## Finding a crystal with a given effective electron mass among crystals that contain niobium

Here is the question. Which of these 10 crystals that contain niobium has an effective electron mass of 2.265 mₑ, within 0.050 mₑ? We calculate the effective electron mass one candidate at a time, with r2SCAN in VASP.

The table below lists the band gap for each candidate. These values come from earlier calculations.

| candidate | structure | band gap (eV) |
|---|---|---|
| Ba3SrTaNbO9 | P3m1 | 3.63 |
| ZrHfNbAlO8 | I-4 | 3.38 |
| AgNbO3 | R-3 | 2.65 |
| NbPb2BiO6 | Amm2 | 1.98 |
| Rb2TaNbO6 | Pmm2 | 2.70 |
| Nb2SbPO10 | Pm | 0.87 |
| YScTaNbO8 | P2 | 4.15 |
| Nb4Co4Si3Ge | P-43m | 1.08 |
| KBaZrNbO6 | F-43m | 2.76 |
| BaNaTiNbO6 | F-43m | 2.08 |

We can lean on earlier results for crystals that contain niobium. In those, the effective electron mass is mostly larger where the band gap is larger. So we pick candidates with that in mind. First up is BaNaTiNbO6, which gives 0.521 mₑ. We fell short. So we pick YScTaNbO8, which has a larger band gap of 4.15 eV. The result is 2.248 mₑ. This meets 2.265 mₑ within the tolerance. So the search has found its crystal.